Using r2SCAN in VASP, we calculate the effective electron mass of 11 crystals that contain tantalum one at a time until one reaches 1.76 mₑ, within 0.05 mₑ. Earlier calculations give the band gap of each candidate:

| candidate | band gap (eV) |
|---|---|
| Ta8Ag2O21 (C2/m) | 2.6 |
| Mg2TaN3 (C2/m) | 1.5 |
| Na2TaNbO6 (R3) | 3.3 |
| La2TaNbO8 (P2) | 4.0 |
| TaNbO5 (Cmcm) | 1.7 |
| YTaPb2O6 (Pmm2) | 2.5 |
| Na3TaS4 (I-43m) | 2.5 |
| Sc2TaBiO8 (I-4) | 2.0 |
| Ta2NbTl3B2O12 (Amm2) | 2.4 |
| BaCaScTaO6 (F-43m) | 3.7 |
| LiTaSe3 (R3c) | 1.0 |

The choice follows a trend seen in earlier results for crystals that contain tantalum. Those with a larger band gap mostly have a larger effective electron mass.

1. We start with Sc2TaBiO8, whose effective electron mass comes out at 1.35 mₑ.
2. That is too low, so we turn to a crystal with a larger band gap: Ta8Ag2O21, with 2.6 eV. It gives 1.73 mₑ.

This is the crystal we are looking for, so the search stops here.